The aim was to find the strain along [1-100] under uniaxial stress that brings the uniaxial stress of TaSi2 (P6_422) to 7.8 GPa, within 0.9 GPa. The calculations used PET-OMAD-S in UPET 0.3.1. The calculations are limited to -3, -1.5, +1.5 and +3 %.

At -1.5 %, the first calculation gave -4.8 GPa. So far the result is too low. It is known that more stretching needs more tensile stress. The search therefore moves to +3 %. There the value is 8.2 GPa.

This meets the tolerance. In total, the search required two runs. From interpolation between the runs, exactly 7.8 GPa corresponds to about +2.86 %.